Among 12 films that contain arsenic, I wanted to find one with an electron affinity of 4.0 eV, allowing 0.1 eV. Rather than calculating all of them, I computed the electron affinity with HSE06 in VASP for one candidate after another. I did not relax the structures with the method used for the properties but beforehand, with PBE.

Earlier calculations provide the band gap of every candidate, and I collect them here.

| candidate | crystal structure | film | band gap (eV) |
|---|---|---|---|
| Al5As4P(11-20) | R3m | 8.0 Å | 1.88 |
| Ga2In2AsP3(11-20) | R3m | 8.2 Å | 1.99 |
| Ga2SbAs(11-20) | P3m1 | 4.2 Å | 2.19 |
| Ga3Sb2As(100) | Imm2 | 8.6 Å | 1.37 |
| Ga3As2P(010) | Imm2 | 6.0 Å | 1.14 |
| CaMg2BiAs(11-20) | – | 10 Å, As at the surface | 1.13 |
| AlIn2As3(11-20) | P3m1 | 8.5 Å | 1.72 |
| GaAlAs2(100) | Pmn2_1 | 8.1 Å | 2.23 |
| Ga2In2AsPN2(11-20) | – | 8 Å, P at the surface | 1.19 |
| Al2SbAs(11-20) | R3m | 12.7 Å | 1.35 |
| GaIn2As3(11-20) | P3m1 | 4.3 Å | 2.15 |
| Al4SbAsP2(11-20) | R3m | 10.1 Å | 1.04 |

For films that contain arsenic, previous results indicate that the electron affinity is mostly smaller when the band gap is larger. This tells me which candidate to take next.

A first calculation, for Ga2SbAs(11-20), gives 3.5 eV.

Too low. The next choice is therefore AlIn2As3(11-20), with a smaller band gap of 1.72 eV. Its result is 3.8 eV.

From the last two results, a linear estimate gives a band gap of about 1.41 eV for the target. The candidate left with the closest band gap is Ga3Sb2As(100) (1.37 eV), and it gives 3.7 eV.

Contrary to expectation, Ga3Sb2As(100) moves the result away from the target. The band gap is thus only a partial guide, but I keep to the search. As the value is too low, I went on to Al4SbAsP2(11-20), whose band gap of 1.04 eV is smaller. The calculation gives 4.3 eV.

A linear estimate from the last two results places the target near a band gap of 1.21 eV. The closest remaining candidate is Ga2In2AsPN2(11-20) (1.19 eV), which gives 4.4 eV.

Against the tendency I had assumed, Ga2In2AsPN2(11-20) moves the value away from the target. This shows that the band gap does not determine everything. The search continues. Since the value exceeds the target, the next candidate should have a larger band gap. I chose Al2SbAs(11-20) (1.35 eV) and obtained 4.0 eV.

That matches the target of 4.0 eV, and the search among the crystals is complete.